Runs with LAK in VASP are used to locate the share of In replaced by Ga at which the effective electron mass of InP (zinc blende) equals 0.124 mₑ, within 0.006 mₑ. Runs can be set up at 0, 25, 50, 75 and 100 %. Intermediate settings are not possible.

Run 1, at 75 %, gives 0.155 mₑ. The value is above the target, and the direction is not yet known. Second run at 100 % gives 0.324 mₑ. Direction reversed: run at 50 %, giving 0.122 mₑ. The run at 50 % gives 0.122 mₑ, which meets the target. Runs made: three runs. The interpolated setting for exactly 0.124 mₑ is about 51.5 %.